## GeSe (single layer): minimum direct gap against biaxial strain in its plane

Aim: find the biaxial strain in its plane at which GeSe (single layer) has a minimum direct gap of 0.84 eV, within 0.03 eV. Method: PBEsol, run in VASP. The available settings are -1.5, 0, +1.5 and +3 %, and no others.

The search begins at 0 %, which gives 0.89 eV.

Too high. The direction is not yet known, so a second run is made at -1.5 %. It gives 0.74 eV. Closest result: 0 %, at 0.89 eV. It is still outside the tolerance. The target of 0.84 eV falls between the results for the neighbouring settings -1.5 % and 0 %, and a straight line between them reaches it at about -0.5 %. No setting fits.